## Selecting from crystals of three elements by formation energy

Which of the 12 crystals of three elements reaches a formation energy of -2.00 eV/atom, within 0.10 eV/atom, follows from calculations with SevenNet-l3i5 in SevenNet, run for one candidate at a time. Earlier calculations give the mean nearest-neighbour distance of each candidate, as the following table lists.

| candidate | structure | mean nearest-neighbour distance (Å) |
|---|---|---|
| MnCoB2 | I-4m2 | 1.961 |
| LiTlAg2 | I4/mmm | 2.992 |
| Al2Cu2Rh | R3m | 2.557 |
| BiAsSe4 | I4_1/a | 2.542 |
| Fe2CoNi | Heusler | 2.408 |
| InNiAg | P3m1 | 2.617 |
| ZrSnO3 | R3m | 2.095 |
| SnSiO4 | P321 | 1.758 |
| LaPO4 | Cmcm | 1.773 |
| Hf7TiC5 | Cm | 2.220 |
| HfTa3O8 | C2/m | 2.044 |
| Hg5Te4S | R3m | 2.794 |

The search relies on a trend from earlier results for crystals of three elements: where the mean nearest-neighbour distance is larger, the formation energy is mostly higher as well.

1. The first candidate is Al2Cu2Rh. Its formation energy is -0.24 eV/atom.
2. That is too high, so the next candidate has a smaller mean nearest-neighbour distance: MnCoB2, with a mean nearest-neighbour distance of 1.961 Å. It gives -0.42 eV/atom.
3. Too high. A candidate with a smaller mean nearest-neighbour distance follows, namely SnSiO4 at 1.758 Å, and yields -2.01 eV/atom.

This matches the target of -2.00 eV/atom, and the search ends after three runs.